### Finding a crystal with a chosen maximum gap near the Fermi level among point defects in crystals that contain germanium

The question is which of 14 point defects in crystals that contain germanium reaches a maximum gap near the Fermi level of 1.716 eV, to within 0.070 eV. Each candidate is calculated in turn using HSE06 in the unnamed code. Earlier calculations provide the distance to the site's neighbours of each candidate, as listed below.

```
candidate,crystal structure,defect,mean distance to neighbours (Å)
Na2Ge3P3,C2/m,"Mg-doped, cell of 32 atoms",3.32
MgGeN2,Pna2_1,"In-doped, cell of 32 atoms",2.11
Ga4GeO8,C2/m,"P-doped, cell of 39 atoms",2.28
CuAgHgGeTe4,I-4,"Ga-doped, cell of 32 atoms",2.63
ZnCu2GeS4,I-42m,12.5% Cl,2.56
Ge3N4,P6_3/m,"Fe-doped, cell of 42 atoms",1.86
CaGe2O5,Pbam,"P-doped, cell of 32 atoms",2.22
InGeTe3,–,"16.7% P, sheet",2.28
Cu2GeTeS2,Imm2,"P-doped, cell of 30 atoms",2.26
CdAg2GeTe2Se2,C2,"Mg-doped, cell of 32 atoms",2.70
In2GeTe,I-42d,"Sn-doped, cell of 32 atoms",2.76
Ge,P4_32_12,"Ni-doped, cell of 48 atoms",2.35
CuIrGeS4,Imma,"Si-doped, cell of 28 atoms",2.32
CdCu2GeS4,Pmn2_1,"Ga-doped, cell of 32 atoms",2.35
```

The next candidate was chosen using a trend from earlier results for point defects in crystals that contain germanium: a larger distance to the site's neighbours mostly goes with a smaller maximum gap near the Fermi level.

1. For the first candidate, Ga-doped CdCu2GeS4, the result is 1.217 eV.
2. Because this is too low, we move to a smaller distance to the site's neighbours and calculate P-doped CaGe2O5, whose distance to the site's neighbours is 2.22 Å. This gives 1.784 eV.

The result matches the target of 1.716 eV within the tolerance, so this crystal is the one sought.